At which biaxial strain in the (001) plane does the density of Ti2Cd (I4/mmm) come to 6.236 g/cm³, within 0.009 g/cm³? This was determined from r2SCAN calculations in the unnamed code. Within this study, runs can be made at -0.8, 0, +0.8 and +1.6 % and at no other setting.

The first run, at −0.8 %, gives 6.407 g/cm³. At this stage the result was too high. It is known that stretching a crystal usually lowers its density, so 0 % was chosen next, giving 6.342 g/cm³.

The linear estimate from the last two runs is about +1.30 %. Choosing the nearest setting, +1.6 %, gives 6.234 g/cm³. This lies within the tolerance, and the search for 6.236 g/cm³ ended after three runs.

All calculations from this search appear in the following table, in the order in which they were run.

```
strain (%)  density (g/cm³)
−0.8                  6.407
0                     6.342
1.6                   6.234
```